We want to find the share of Pt replaced by Pd at which the volume per atom of Pt (fcc) comes to 14.536 Å³, to within 0.020 Å³, and use PET-OMAD-S calculations in UPET for this purpose. Runs exist for 0, 25, 50, 75 and 100 % and for no other settings, so the question has to be answered on this grid.

We start at 75 % and obtain 14.611 Å³.

This value lies above the target. One run alone does not tell us in which direction to go, so we try 100 % next and obtain 14.536 Å³.

The value of 14.536 Å³ at 100 % lies within the tolerance, so the search is complete after two runs.